Using GPAW at the HSE06@PBE level, I search 9 crystals that contain mercury for a minimum direct gap of 3.260 eV, with a tolerance of 0.080 eV, calculating one candidate at a time. The structures used here had been relaxed beforehand with PBEsol, a different method. Below, the candidates are listed with their mean atomic mass, which is already known.

\begin{tabular}{lr}
\hline
candidate & mean atomic mass (u) \\
\hline
CdHgS2 (P-4m2) & 94 \\
Ag2HgI4 (P-42m) & 132 \\
Zn2HgTe2Se (I-4m2) & 111 \\
Zn5HgS6 (P3m1) & 60 \\
Zn2CdHgS4 (Cm) & 72 \\
Na2HgO2 (I4/mmm) & 56 \\
MgCd2HgTe4 (Pm) & 120 \\
HgF2 (rutile) & 80 \\
Ga2HgSe4 (I-4) & 94 \\
\hline
\end{tabular}

For crystals that contain mercury, earlier results indicate that the minimum direct gap is mostly smaller where the mean atomic mass is higher. This guides my choice.

A first calculation for Zn2HgTe2Se yields 1.066 eV. Too low. A crystal with a lower mean atomic mass comes next, namely Na2HgO2 at 56 u, which gives 3.226 eV. The value agrees with 3.260 eV within the tolerance, so this crystal is the answer to the search.